We want to find the pressure at which Si3Ge4Sn (Amm2) has a change in volume per atom of -3.8 %, give or take 0.2 %. The runs use PET-MAD-S 1.6 in UPET 0.3.1. Only the settings 1, 2, 3 and 4 GPa can be computed, and the search is restricted to these values.

At 1 GPa, the first calculation gives -1.4 %. Because the first run already sat at the end of the range and came out too high, every remaining setting lies on one side of it. We therefore continued with 3 GPa and obtained -3.8 %. With this result inside the tolerance, the search is complete. It took two runs in total.